The aim is to find the strain along [100] under uniaxial stress that brings the volume per atom of TiMoSi4 (F222) to 13.90 Å³, within 0.02 Å³. Each run is a MACE-MPA-0 calculation in MACE. For reference, the available settings are -2, -1, 0, +1 and +2 %, and no others.

At 0 %, the first calculation yields 13.73 Å³. The value so far is too low. Since stretching a crystal usually gives it more volume, the next run moves to +2 %, which gives 13.89 Å³. The value is now close enough to 13.90 Å³, and the search ends after two runs.